**The biaxial strain in the (010) plane at which TaNbCN (Pmm2) reaches the mean nearest-neighbour distance I was after**

My question here is simple: what biaxial strain in the (010) plane brings the mean nearest-neighbour distance of TaNbCN (Pmm2) to 2.234 Å, give or take 0.002 Å? To find out, I ran PBEsol calculations in Quantum ESPRESSO. I could only run the calculations at -1.2, 0, +1.2 and +2.4 %, so the answer has to come from those settings.

I started at 0 % and got 2.218 Å. So far the value was too low. It is well established that stretching a crystal usually moves its atoms apart, so the next setting to try was +1.2 %, and it gave 2.233 Å. That is close enough to the target of 2.234 Å, so the search ends after two runs.